**Finding the share of Se replaced by S that gives ZnSe (wurtzite) the volume per atom we want**

Which share of Se replaced by S gives ZnSe (wurtzite) a volume per atom of 20.2 Å³, to within 0.2 Å³? We find out by calculating with LDA in CP2K 2026.2. We can only run calculations at 0, 25, 50, 75 and 100 %, so those are the settings we have to work with.

Our first try is at 0 %, and it comes out at 21.8 Å³.

Starting at an end of the range, we get a value that is too high. That leaves one direction to search in. 50 % comes next and gives 20.2 Å³. We now hit 20.2 Å³ within the tolerance, which finishes the search after two runs.